Task: among 13 crystals that contain gallium, find one with a band gap of 1.04 eV to within 0.05 eV. Candidates are calculated one after another with PBE+D3 in CP2K. The crystal structures were relaxed beforehand with PBE. We already have the mean atomic mass for all candidates, listed here:

| candidate | structure | mean atomic mass (u) |
|---|---|---|
| Al3Ga2InN6 | P3m1 | 34.94 |
| GaAl3As4 | P2/m | 56.29 |
| GaInSbAs | I-4m2 | 95.31 |
| AlGaIn2S6 | Cm | 51.87 |
| AlGaIn2Se6 | Cm | 80.02 |
| GaInBi2 | P3m1 | 150.63 |
| AlGa4Sb3P2 | Cm | 73.31 |
| GaInSbAs | Pmm2 | 95.31 |
| AlGaIn2O6 | Cm | 42.23 |
| Ga2InP3 | Cmc2_1 | 57.86 |
| AlGa4In3As8 | Pm | 78.11 |
| GaInAs2 | C2 | 83.60 |
| Al2Ga3InN6 | Cm | 38.50 |

Earlier results for crystals that contain gallium show that those with a higher mean atomic mass mostly have a smaller band gap, which helps pick the next candidate. Starting with GaInBi2: 0.00 eV. Below target. Next is GaInSbAs (I-4m2), with a lower mean atomic mass (95.31 u). Result: 0.00 eV. That falls short. Trying a lower mean atomic mass with AlGaIn2O6 (42.23 u) gives 1.27 eV. A straight line through the last two results puts the target at a mean atomic mass of about 51.84 u. Of those left, AlGaIn2S6 (51.87 u) is closest, and it gives 1.06 eV. That settles it: this is the crystal we were looking for.